### On the density of states near the Fermi level of crystals that contain tungsten and the choice of a crystal with a set value

To find which of 12 crystals that contain tungsten reaches a density of states near the Fermi level of 0.53 states/eV per atom to within 0.01 states/eV per atom, candidates were calculated in turn using HISS as implemented in the unnamed code. Before the calculations, the structures were relaxed with r2SCAN.

Each candidate's mean atomic mass, which is known in advance, appears in the following table.

<table>
<tr><th>candidate</th><th>mean atomic mass (u)</th></tr>
<tr><td>Ti2WMoSi4 (Pmm2)</td><td>60.98</td></tr>
<tr><td>WMo2 (P4/mmm)</td><td>125.25</td></tr>
<tr><td>W2MoSi6 (Fmmm)</td><td>70.24</td></tr>
<tr><td>Ta2NbWSi4 (Pmm2)</td><td>93.87</td></tr>
<tr><td>Ta3W5 (Im-3m)</td><td>182.76</td></tr>
<tr><td>Rh2W (Cmcm)</td><td>129.89</td></tr>
<tr><td>NbWSi2C4 (P3m1)</td><td>47.62</td></tr>
<tr><td>HfWSi (Ima2)</td><td>130.14</td></tr>
<tr><td>WSiGe (F222)</td><td>94.85</td></tr>
<tr><td>Ta3WMo2 (P4/mmm)</td><td>153.10</td></tr>
<tr><td>HfTi2WSi4 (Pmm2)</td><td>71.30</td></tr>
<tr><td>AlCuW (Imma)</td><td>91.46</td></tr>
</table>

Among crystals that contain tungsten, a higher mean atomic mass has in earlier results mostly gone with a higher density of states near the Fermi level, which served as a guide in choosing the next candidate.

A calculation for HfWSi, the first candidate, yields 0.33 states/eV per atom. Since the value falls short of the target, the next candidate is Ta3W5, whose mean atomic mass is higher at 182.76 u. Its result is 0.52 states/eV per atom. This crystal is therefore the one that was sought, and the search ended there.